The aim is to find, among 11 crystals of four elements, one with an estimated Vickers hardness of 5.3 GPa, give or take 0.1 GPa. Candidates are calculated one by one with PBEsol in the unnamed code.

Earlier calculations already give the formation energy of each candidate:

```
candidate   structure  formation energy (eV/atom)
AlGaInAs3          Cm                       -0.31
Ga3SbAsP         Imm2                       -0.23
Al2GaSbAs2       P3m1                       -0.26
GaInAsN        Pmc2_1                       -0.16
AlGaInSb3      P6_3mc                       -0.07
AlIn3Sb3P         R3m                       -0.10
Al3GaAs2P2         Pm                       -0.47
Al2GaB3Sb6       P3m1                        0.31
Al2In4Sb5P       P3m1                       -0.08
Al2Ga4P3N3       P3m1                       -0.46
AlIn5As2P4       P3m1                       -0.09
```

Earlier results for crystals of four elements show that those with a higher formation energy mostly have a lower estimated Vickers hardness, which helps guide the choice.

We start with AlGaInSb3. Its estimated Vickers hardness comes out at 3.7 GPa. Since the value falls short, we turn to AlGaInAs3, with a lower formation energy of -0.31 eV/atom. The result is 5.4 GPa. That is a match, which ends the search after two runs.